We search for the biaxial strain in the (001) plane at which the volume per atom of Ba2TaFeO6 (P4/mmm) equals 13.74 Å³ within 0.02 Å³, using PET-OMat-S in UPET. Runs can only be done at -3, -2, -1 and 0 %. Nothing in between is available.

A first run at 0 % gives a value of 13.88 Å³. So far the result is too high. It is known that stretching a crystal usually gives it more volume. This points to -2 % as the next setting, and it gives 13.59 Å³.

A straight line through the two latest runs crosses the target at about -1.0 %. The run at -1 %, nearest to this, gives 13.73 Å³. That is close enough to the target of 13.74 Å³, so the search stops here after three runs.